Share of O replaced by S required for a specified lattice parameter b in MgZnCdO3 (Cmc2_1)

For MgZnCdO3 (Cmc2_1), the share of O replaced by S is varied until the lattice parameter b equals 20.29 Å within 0.10 Å. Each run is a PBE+D3(BJ) calculation in SIESTA. The set of permitted settings is 0, 16.7, 66.7, 83.3 and 100 %. Runs outside this set are not possible.

Starting at 16.7 %, the calculation gives 18.35 Å.

The result is below the target. A second run at 66.7 % is needed to see which way to go, and it gives 20.22 Å.

The target of 20.29 Å is met within tolerance, and the search stops here.